CuScO2 (R-3m): finding the right share of Sc replaced by In for a target density

Here's the question. At what share of Sc replaced by In does the density of CuScO2 (R-3m) reach 4.6 g/cm³, within 0.1 g/cm³? We answer it with PBEsol calculations in GPAW 26.7.0. The choices are 0, 33.3, 66.7 and 100 %. Those are the only settings we can run.

Start with 33.3 %. It comes out at 5.2 g/cm³. The value is too high. To see which way it moves, we need a second run. At 0 % it's 4.6 g/cm³. That is within the tolerance. We stop here.